Picking a candidate from films with (110) faces with a given ionisation energy

We have 10 films with (110) faces and want the one whose ionisation energy is 6.27 eV, give or take 0.10 eV. Each candidate is calculated separately with PBE in GPAW. Here are the band gaps of the candidates, taken from calculations done before:

| candidate | crystal structure | film | band gap (eV) |
|---|---|---|---|
| CaCl2(110) | fluorite | 9.4 Å | 4.6 |
| ZnS(110) | zinc blende | 3.8 Å | 2.8 |
| GaP(110) | zinc blende | 9.7 Å | 1.1 |
| PbSe(110) | rock salt | 15.4 Å | 0.2 |
| GeSiC2(110) | I-42d | 6.4 Å, H-capped | 2.6 |
| BaS(110) | rock salt | 6.8 Å | 1.2 |
| KBH4(110) | F-43m | 7.1 Å | 5.0 |
| NaCl(110) | rock salt | 18.1 Å | 4.3 |
| SiC(110) | zinc blende | 12.4 Å, H-capped | 1.8 |
| C(110) | diamond | 7.5 Å, H-capped | 2.2 |

Looking at earlier results for films with (110) faces, the ones with a larger band gap mostly show a higher ionisation energy, so the band gap serves as a guide in the choice.

I started with GaP(110), which gives 5.30 eV. The result is below the target, so I moved to a crystal with a larger band gap, namely GeSiC2(110) (2.6 eV). That gives 4.90 eV. The result for GeSiC2(110) moved away from the target. The band gap is a guide here, not the whole story. To bring the value up, the next candidate needs a larger band gap. That is CaCl2(110), with 4.6 eV, which gives 6.42 eV. The linear estimate through the last two runs is a band gap near 4.4 eV. The best match left is NaCl(110), with 4.3 eV, giving 6.27 eV. So this crystal is the one, found after four runs.